The search covers 9 crystals that contain silver. Target: a degree of spin polarisation near the Fermi level of 99 %, within 3 %. Each candidate is calculated in turn, with r2SCAN+rVV10 in VASP 6.6.1. Structure relaxation used a different method: PBE.

The table below gives the known mean atomic mass of each candidate.

```
candidate           mean atomic mass (u)
FeAg3 (Cu3Au type)                 94.86
Co4Cu3Ag (I4/mmm)                  66.78
AlCoAg2 (Heusler)                  75.41
CoAg2Sb (Heusler)                  99.11
Cs2TiAgF6 (Fm-3m)                  53.55
Rb2TiAgF6 (Fm-3m)                  44.07
CoAg2Pb (Heusler)                 120.47
CdNiAg3Se4 (P-43m)                 90.07
CoCu2Ag (P4/mmm)                   73.47
```

Earlier results for crystals that contain silver show a trend. Those with a higher mean atomic mass mostly have a lower degree of spin polarisation near the Fermi level. This guides the choice.

The first candidate is CoCu2Ag. Its degree of spin polarisation near the Fermi level comes out at 44 %.

The result falls short of the target. So the search moves to a lower mean atomic mass, picking Rb2TiAgF6 (44.07 u). The result is 100 %.

This crystal meets the target of 99 %. The search stops.